The workflow calculates the minimum direct gap of 12 crystals that contain lithium, one at a time. It stops when a result lies within 0.20 eV of 1.53 eV. The calculations use MS2 in GPAW 26.7.0. Before these calculations, the structures had been relaxed with r2SCAN. The following table lists the mean atomic mass of the candidates, which is already known.

\begin{tabular}{lrr}
\hline
candidate & structure & mean atomic mass (u) \\
\hline
LiScAg2Cl6 & Fm-3m & 48.03 \\
BaLiF3 & cubic perovskite & 40.25 \\
LiBiS2 & R-3m & 70.01 \\
LiInO2 & I4\_1/amd & 38.44 \\
Ba2Li2CS & P-6m2 & 55.44 \\
NaLiHf4Bi2O12 & Pm & 67.69 \\
Li2Se & antifluorite & 30.95 \\
Li2HgI4 & I-4 & 103.15 \\
CsLiAu2Cl6 & I-4m2 & 74.65 \\
LiGaSe2 & I-42d & 58.65 \\
LiCl & rock salt & 21.20 \\
LiInS2 & I4\_1/amd & 46.47 \\
\hline
\end{tabular}

Among crystals that contain lithium, a higher mean atomic mass mostly goes with a smaller minimum direct gap. The search uses this to choose the next candidate.

The first candidate is Li2Se. Its minimum direct gap comes out as 4.15 eV. Since the value is too high, the next crystal needs a higher mean atomic mass. LiGaSe2 has a mean atomic mass of 58.65 u. Its calculated value is 2.69 eV. From the two latest results, a linear estimate puts the target at a mean atomic mass of 80.66 u. The next candidate is CsLiAu2Cl6, whose mean atomic mass is 74.65 u. The calculation gives 0.60 eV. A straight line through the last two results puts the target at a mean atomic mass of about 67.53 u. Among the remaining candidates, NaLiHf4Bi2O12 comes nearest, at 67.69 u. It gives 3.68 eV. The last two results define a straight line in mean atomic mass. This line meets the target near 72.55 u. LiBiS2 is nearest to that, at 70.01 u, and gives 1.58 eV. The sought crystal has been found. No further candidates are checked.